Finding the strain along [0001] under uniaxial stress at which TaWMoP3 (P3m1) reaches a target density

At which strain along [0001] under uniaxial stress does the density of TaWMoP3 (P3m1) reach 10.13 g/cm³, within 0.01 g/cm³? We answer this with PET-MAD-S 1.6 calculations in UPET. In this exercise, calculations are limited to 0, +1.5, +3 and +4.5 %.

Our first run is at 0 %. The result is 10.30 g/cm³. The current value is too high. We know that stretching a crystal usually lowers its density. That points to +1.5 % as the next setting, and it gives 10.25 g/cm³. From a straight line through the last two points, the target should lie near +5.1 %. The closest setting we can use is +4.5 %, and there the result is 10.13 g/cm³. This lies within the tolerance of the target, so no further runs are needed.